**Finding the biaxial strain in the (110) plane that gives Al2PN (P-4m2) a chosen maximum zone-centre phonon frequency without LO shift**

The aim is to find the biaxial strain in the (110) plane at which the maximum zone-centre phonon frequency without LO shift of Al2PN (P-4m2) reaches 492.4 cm⁻¹, within 1.0 cm⁻¹. Calculations with PBE in VASP answer this. The available runs cover the settings 0, +0.8, +1.6 and +2.4 %. No other setting can be run.

The initial setting is 0 %. It gives 508.3 cm⁻¹. The first run was made at an extreme setting. Its result was too high. This left only the settings on one side as candidates. The next choice was +1.6 %, which gave 493.0 cm⁻¹. This value is within the tolerance. The search ends after two runs.